**Finding the strain along [001] under uniaxial stress that gives Zn2Cd3Se2S3 (Cm) the right minimum direct gap**

The aim here is to find the strain along [001] under uniaxial stress at which the minimum direct gap of Zn2Cd3Se2S3 (Cm) reaches 0.93 eV, within 0.01 eV. Calculations with PBEsol in VASP provide the answer. Because runs can only be performed at 0, +0.75, +1.5 and +2.25 %, the question comes down to choosing among these settings.

At 0 %, the opening run comes out at 0.97 eV. The search began at the edge of the range, where the result turned out too high. That narrowed the options to settings on one side only, and the following run, with +0.75 %, gives 0.94 eV. That falls inside the tolerance, which brings the search to a close.